### Solution: picking one of the crystals of space group R3 with a set minimum direct gap

Question: which of the 12 crystals of space group R3 reaches a minimum direct gap of 5.03 eV, within 0.20 eV? It is answered by calculating one candidate at a time with HSE06@PBE in GPAW 26.7.0. The crystal structures were relaxed beforehand with another method, PBE.

For all candidates, the mean atomic mass is given below:

| candidate | mean atomic mass (u) |
|---|---|
| HfAg2WS6 | 77.0 |
| Li2NbAsO6 | 27.8 |
| Li2NbSbO6 | 32.5 |
| Ba3Mg2ZnB3O9F3 | 36.2 |
| Li2NbPO6 | 23.4 |
| NaLiTa2Se6 | 86.6 |
| Li2NbBiO6 | 41.2 |
| NaNb2HO6 | 30.6 |
| MgHf2CdO6 | 59.0 |
| AlGa2As3 | 65.2 |
| LuAlBi2O6 | 71.6 |
| Li2GeTeO6 | 31.0 |

For crystals of space group R3, earlier results suggest that a higher mean atomic mass mostly comes with a smaller minimum direct gap. The candidates are picked with this in mind.

The search begins with Li2NbAsO6, which gives 4.67 eV. Too low. Next is Li2NbPO6, chosen for its lower mean atomic mass of 23.4 u, and it gives 5.22 eV. Since this result meets the target within the tolerance, this crystal is the answer.